At what biaxial strain in the (0001) plane does the volume per atom of CdAs2O6 (P-31m) reach 11.319 Å³, within 0.020 Å³? Calculations with PBEsol in VASP were used to find out. Bear in mind that we can only look at 0, +1, +2 and +3 %, since those are the settings for which runs can be done here.

The search begins at 0 %, which gives 11.204 Å³.

The value so far is too low. Since stretching a crystal usually gives it more volume, the next setting to try is +1 %, which gives 11.328 Å³. At +1 % the result is 11.328 Å³, close enough to 11.319 Å³. The search took two runs.